## Setting the mean nearest-neighbour distance of KSc2AgO4 (C2/m) by adjusting the strain along [100] under uniaxial stress

This page records a search for the strain along [100] under uniaxial stress at which the mean nearest-neighbour distance of KSc2AgO4 (C2/m) comes to 2.1275 Å, with a tolerance of 0.0010 Å. All runs use PBEsol in GPAW. We can run calculations at -3, -1.5, 0, +1.5 and +3 % and at no other settings.

Starting at 0 %, the result is 2.1366 Å. The value is too high, but one run alone does not tell us which way to move. A second run at +1.5 % gives 2.1308 Å. The linear estimate based on the last two results is about +2.4 %, so the next run is at +3 %, the nearest available setting. It gives 2.1274 Å. The result lies within the tolerance, which ends the search after three runs.